We have 9 films that contain palladium and want one whose maximum atomic spin moment is 4.20 μB, give or take 0.10 μB. The maximum atomic spin moment is calculated with r2SCAN in the unnamed plane-wave code, one candidate at a time. Before these calculations, we relaxed all structures with PBE.

The table below collects the density of states near the Fermi level of each candidate, taken from earlier calculations.

```
candidate	crystal structure	film	DOS within 0.2 eV of the Fermi level (states/eV per atom)
FeCoPd2(110)	Pmmm	8.8 Å	0.7
Ni2Pd(11-20)	P-3m1	6.6 Å	1.0
NiPd(10-11)	R-3m	7.0 Å	0.9
MnCo2Pd(110)	P4mm	7.8 Å	0.6
Fe2CoPd(110)	P4/mmm	7.8 Å	0.6
MnZnPd4(010)	P2_1/m	8.3 Å	0.3
NiPd5(10-10)	P-3m1	9.6 Å	1.0
Fe3CoPd(0001)	–	8 Å, Pd at the surface	0.7
VNi2Pd2Si2Ge(010)	–	12 Å, V at the surface	0.5
```

Previous calculations on films that contain palladium show a pattern: where the density of states near the Fermi level is higher, the maximum atomic spin moment is mostly smaller. This steers our choice.

Starting with FeCoPd2(110), we get a maximum atomic spin moment of 3.33 μB. The result is below the target, so the next pick has a lower density of states near the Fermi level. That is VNi2Pd2Si2Ge(010), with 0.5 states/eV per atom, and it gives 2.34 μB. For VNi2Pd2Si2Ge(010) the result moved away from the target, which shows that the density of states near the Fermi level alone does not settle it. The search continues. To bring the value up to the target, we chose a crystal with a lower density of states near the Fermi level, namely MnZnPd4(010) at 0.3 states/eV per atom. The result is 4.28 μB. So this is the crystal we were looking for, and the search ends after three runs.